We looked for a crystal among 11 crystals that contain platinum whose effective hole mass is 2.48 mₑ, with a tolerance of 0.03 mₑ. Each candidate was calculated in turn with r2SCAN in VASP 6.6.1. The table below lists the band gap of each candidate, taken from earlier calculations.

```
candidate       structure  band gap (eV)
TiMnAlPt            F-43m           0.47
HfPtGe       half-Heusler           1.31
Pt4Se3S               P-1           0.30
Rb2Pt3Se2S2          Fmm2           1.41
K2PtCl6             Fm-3m           2.02
NaPt2S3              R-3m           1.21
Ti4PdPt3Sn4         P-43m           0.84
HfPt2SnS8            C2/c           1.09
TaTlPt       half-Heusler           1.13
CsRbPt3S4            Cmcm           1.73
Ti4NiPt3Ge4           R3m           0.92
```

Among crystals that contain platinum, earlier results show that a larger effective hole mass is mostly found where the band gap is larger. This guided our choice.

For HfPtGe, our first candidate, we get an effective hole mass of 0.31 mₑ. The result is too low. CsRbPt3S4, with a band gap of 1.73 eV, is a candidate with a larger band gap, and it gives 1.24 mₑ. The value is below the target, so we picked K2PtCl6, which has a larger band gap (2.02 eV). Its result is 2.47 mₑ. This matches 2.48 mₑ within the tolerance, so the search is over.